Which of the crystals of four elements has the wanted formation energy

This entry searches 10 crystals of four elements for a formation energy of −0.86 eV/atom, within 0.05 eV/atom. Each candidate is calculated in turn with PBE in VASP.

Each candidate is listed below with its mean atomic mass, which is already known.

| candidate | structure | mean atomic mass (u) |
|---|---|---|
| BaCdCl2F2 | R-3m | 59.77 |
| Ta2Nb2CN3 | P-6m2 | 75.22 |
| PbBPF10 | P-62m | 33.77 |
| Ba6Bi2PN | P-3m1 | 128.69 |
| NaAgGeO3 | Pmm2 | 41.91 |
| MnHg2ReO6 | Fm-3m | 73.83 |
| ZrMoCN | R3m | 53.30 |
| ScInBi2O6 | R3 | 67.37 |
| Fe2Co4SiPb | R-3m | 72.84 |
| MgZnCd2O4 | Amm2 | 47.31 |

Earlier data on crystals of four elements link the mean atomic mass to the formation energy. A higher mean atomic mass there mostly means a higher formation energy. This directs the search.

1. Ba6Bi2PN is calculated first. It gives −0.80 eV/atom.
2. This is too high. A crystal with a lower mean atomic mass is next: MnHg2ReO6, with 73.83 u. It gives −0.90 eV/atom.

The search ends with this crystal, after two runs. Its result is within the tolerance.